# On the share of Mg replaced by Cd required for a given lattice parameter a in Mg5ZnO6 (P31m)

The question addressed here is what share of Mg replaced by Cd gives Mg5ZnO6 (P31m) a lattice parameter a of 6.066 Å, allowing a deviation of 0.020 Å. It is answered by calculations with PBEsol in VASP. The available settings are limited to 0, 20, 60, 80 and 100 %.

The value obtained at 0 %, the starting point, is 5.680 Å. With the first run at the outermost setting and its value too low, only settings on the opposite side are left to consider. The next run, at 60 %, gives 5.959 Å.

A straight line through the last two runs reaches the target at about 83 %. The nearest available setting, 80 %, gives 6.080 Å. The result is within the tolerance, so no further runs are needed. The search required three runs in total.